# The transverse strain of La2O3 (P-3m1) as a function of strain along [0001] under uniaxial stress

We want to find the strain along [0001] under uniaxial stress at which La2O3 (P-3m1) has a transverse strain of 0.262 %, to within 0.050 %. The calculations use PET-OMat-S+D3(BJ) in UPET 0.3.1. Only the settings -2, -1, +1 and +2 % can actually be computed here.

We start at -2 % and get 0.530 %. We are too high at the moment. Recall that a crystal that is stretched in one direction usually shrinks across it. Following that, we try -1 % next, which gives 0.269 %. This is within the tolerance, and no further runs are needed.